Which of 8 crystals of space group P3m1 has an elastic constant C11 of 75.05 GPa, within 5.00 GPa? I calculate the elastic constant C11 candidate by candidate with PET-OMAD-S in UPET.

From earlier calculations I already have the mean nearest-neighbour distance for every candidate:

```
candidate   mean nearest-neighbour distance (Å)
HfTaVN3                                    2.14
Ga3In2AsN6                                 1.99
HfGeSnC                                    2.26
InAgAu2                                    2.86
In4B2Sb3P3                                 2.38
GaIn5Sb6                                   2.78
Zn3CdS4                                    2.34
TaWPC                                      2.16
```

Guide for the search: among crystals of space group P3m1, earlier results show that a larger mean nearest-neighbour distance mostly comes with a lower elastic constant C11. For the first candidate, Zn3CdS4, the result is 105.38 GPa. The last value is too high. I continue with In4B2Sb3P3, whose mean nearest-neighbour distance of 2.38 Å is larger, and get 101.48 GPa. With the result above the target, I go to a larger mean nearest-neighbour distance and calculate GaIn5Sb6 (2.78 Å). It gives 67.23 GPa. After three runs I end the search here. By the results so far and the rule I followed, the mean nearest-neighbour distance of the wanted crystal should lie between 2.38 Å and 2.78 Å. None of the remaining candidates has a value in that range. The nearest I came was 67.23 GPa, for GaIn5Sb6.